## Choosing the pressure to tune the mean nearest-neighbour distance of Li2WSnO6 (P4/m)

Question: which pressure gives Li2WSnO6 (P4/m) a mean nearest-neighbour distance of 1.996 Å, to within 0.002 Å? Runs with UPET 0.3.1 at the PET-OMAD-S level settle it. No setting other than 0, 2.5, 5 and 10 GPa can be run.

The run at 0 GPa comes first and gives 2.004 Å. The current value is too high. Pressure usually brings the atoms closer together, so 2.5 GPa is the next choice, and it gives 1.995 Å.

The target, 1.996 Å, is met within tolerance, and the search ends. By interpolation, the value 1.996 Å itself lies at about 2.22 GPa.